**PbTiO3 (R3m): adjusting strain along [0001] under uniaxial stress to reach a given band gap**

I ask at which strain along [0001] under uniaxial stress the band gap of PbTiO3 (R3m) reaches 2.252 eV, within 0.009 eV, and answer it with PBEsol calculations in Quantum ESPRESSO 7.5. For this question I am restricted to runs at -2, -1, 0, +1 and +2 %.

The run at 0 % comes first and gives 2.158 eV. Too low. To find the direction I need a second point, and at -2 % I obtain 2.067 eV.

A straight line through the last two runs reaches the target at about +2.1 %. The nearest setting available is +2 %, which gives 2.253 eV. This is within the tolerance, so I stop here.